We search 14 films with (001) faces that contain tellurium for a surface energy of 0.803 J/m². The tolerance is 0.030 J/m². Candidates are calculated one at a time with PET-MAD-S 1.6 in UPET 0.3.1. Earlier calculations give the mean nearest-neighbour distance of each candidate. The table lists these values.

| candidate | crystal structure | film | mean nearest-neighbour distance (Å) |
|---|---|---|---|
| RuTe2(001) | Pa-3 | 12.8 Å | 2.6042 |
| SrTe2(001) | Pa-3 | 7.9 Å | 2.9418 |
| FeTe2(001) | Pnnm | 3.9 Å | 2.4026 |
| SnTe(001) | rock salt | 18.9 Å | 2.9857 |
| PdPtTe4(001) | P2_1/c | 13.3 Å | 2.7257 |
| La2BiTe(001) | I4_1/amd | 9.7 Å | 3.2156 |
| SnTeS(001) | F-43m | 11.3 Å | 2.6705 |
| Pb4TeSe2S(001) | C2/m | 14.2 Å | 2.8377 |
| PbTe(001) | rock salt | 9.8 Å | 3.1829 |
| LaTe(001) | rock salt | 9.6 Å | 3.1438 |
| ReTeS(001) | F-43m | 10.2 Å | 2.4476 |
| PtBiTe(001) | P2_13 | 10.2 Å | 2.7110 |
| Ru2Sb2TeS(001) | P2_1 | 12.0 Å | 2.4562 |
| IrTe2(001) | Pa-3 | 6.5 Å | 2.6256 |

Earlier results on films with (001) faces that contain tellurium help here. Where the mean nearest-neighbour distance is larger, the surface energy is mostly lower. The next candidate is chosen on this basis.

1. We calculate PdPtTe4(001) first. Its surface energy is 0.167 J/m².
2. The result is too low. FeTe2(001) has a smaller mean nearest-neighbour distance, namely 2.4026 Å. It comes out at 0.786 J/m².

This is the crystal we wanted. No further candidates are needed.